For LiGaO2 (Pna2_1), the question was which share of Ga replaced by Al would bring the density to 2.7 g/cm³, within 0.1 g/cm³. Runs with r2SCAN in VASP 6.6.1 were made to settle it. Runs could be carried out only at 0, 25, 50, 75 and 100 %, so the search was restricted to these settings.

Starting at 75 %, we found 3.1 g/cm³. Too high, but one run alone did not reveal which way to move. A run at 25 % followed and gave 3.8 g/cm³.

That step moved away from the target, so we turned to 100 %, on the other side, and obtained 2.7 g/cm³. The result was close enough to 2.7 g/cm³, within the tolerance, and the search stopped here.

The table below lists every run described above, in the order in which it was carried out.

```
share replaced (%),density (g/cm³)
75,3.1
25,3.8
100,2.7
```